This work finds, by WC calculations with GPAW, the thickness of a film with (001) faces for which the band gap of TiO2 (Pnma) equals 2.48 eV to within 0.01 eV. Geometry relaxation had been carried out with r2SCAN before these calculations. We considered exclusively the values 4.5, 9, 13.6 and 18.1 Å.

We start at 4.5 Å and obtain 2.06 eV. Here the first setting, taken from one end of the range, gave too low a result. Consequently, the search moves to 13.6 Å, which gives 2.46 eV.

Further along, at 18.1 Å, the result is 2.48 eV. Since this matches the target of 2.48 eV within the tolerance, no further runs are needed.

Below, the runs appear in the order in which they were made.

| thickness (Å) | band gap (eV) |
|---|---|
| 4.5 | 2.06 |
| 13.6 | 2.46 |
| 18.1 | 2.48 |